## Finding a wanted minimum direct gap among crystals of two elements

Target: a minimum direct gap of 6.7 eV, within 0.2 eV. The candidates are 10 crystals of two elements. Their minimum direct gap is calculated one by one with B3LYP in VASP. All structures had first been relaxed with PBE. The mean atomic mass of every candidate is already known. It is listed below.

| candidate | structure | mean atomic mass (u) |
|---|---|---|
| MgS | rock salt | 28 |
| MgTe | rock salt | 76 |
| MgO | rock salt | 20 |
| SiSn | Pmma | 73 |
| HfO2 | I4_1/amd | 70 |
| SiO2 | rutile | 20 |
| MgSe | rock salt | 52 |
| ScN | P6_3/mmc | 29 |
| GaP | zinc blende | 50 |
| SnC | zinc blende | 65 |

Earlier results cover crystals of two elements. In them, a smaller minimum direct gap usually accompanies a higher mean atomic mass. That trend guides which candidate comes next.

The opening candidate is SnC, with a result of 1.8 eV. That is too low. The next candidate has a lower mean atomic mass. It is MgO, with a mean atomic mass of 20 u. It gives 6.7 eV. This is the crystal sought. The search is complete.